Among 10 crystals that contain tin, the workflow searches for one with a Fermi velocity of 10.20 ×10⁵ m/s within 0.20 ×10⁵ m/s. The Fermi velocity is obtained from rSCAN calculations in GPAW 26.7.0, one candidate at a time.

The table below lists the mean nearest-neighbour distance of each candidate, taken from earlier calculations.

```
candidate,structure,mean nearest-neighbour distance (Å)
CuRh2Sn,Heusler,2.67
GeSn2,fluorite,3.00
RhSn2,fluorite,2.75
SnC,rock salt,2.37
AgAu2Sn,P-6m2,2.81
SiSn,P-3m1,2.55
PtSn2,fluorite,2.81
PdSn2,fluorite,2.81
AuSn2,fluorite,2.92
LuHgSn,half-Heusler,2.96
```

Previous results for crystals that contain tin point to a common trend, in which candidates with a larger mean nearest-neighbour distance mostly have a higher Fermi velocity. This trend is used to pick the next candidate.

1. Starting with PtSn2, the calculated Fermi velocity is 9.38 ×10⁵ m/s.
2. To bring the value up, the next candidate should have a larger mean nearest-neighbour distance. The choice is AuSn2, at 2.92 Å, which gives 10.07 ×10⁵ m/s.

With this result inside the tolerance, the crystal is identified, and the workflow stops after two runs.